## Search of crystals of space group R3m that contain sulfur for a wanted maximum zone-centre phonon frequency without LO shift

The question is which of 9 crystals of space group R3m that contain sulfur has a maximum zone-centre phonon frequency without LO shift of 325.1 cm⁻¹, within 6.0 cm⁻¹. The maximum zone-centre phonon frequency without LO shift is calculated with PBEsol in VASP 6.6.1, one candidate at a time.

Earlier calculations give the mean nearest-neighbour distance of every candidate, listed below.

| candidate | mean nearest-neighbour distance (Å) |
|---|---|
| Mg2Zn3TeS4 | 2.3851 |
| MgZn4SeS4 | 2.3439 |
| AlAgS2 | 2.3949 |
| Ge2TeS | 2.7027 |
| Zn3Hg2TeS4 | 2.4055 |
| MgHg3Se2S2 | 2.5651 |
| MgHgS2 | 2.4741 |
| Zn4CdSeS4 | 2.3500 |
| Zn3Be2TeS4 | 2.2540 |

Going by earlier results for crystals of space group R3m that contain sulfur, those with a larger mean nearest-neighbour distance mostly have a lower maximum zone-centre phonon frequency without LO shift. This guides which one to try.

1. A first run on Zn4CdSeS4 yields 340.5 cm⁻¹.
2. With the last result too high, Mg2Zn3TeS4 follows (mean nearest-neighbour distance 2.3851 Å, which is larger), and it gives 384.1 cm⁻¹.
3. That moved away from the target for Mg2Zn3TeS4, so the rule based on mean nearest-neighbour distance clearly has limits. To bring the value down, MgHgS2 is next, as its mean nearest-neighbour distance is larger (2.4741 Å). The result is 329.1 cm⁻¹.

It falls within the tolerance, so the crystal has been found.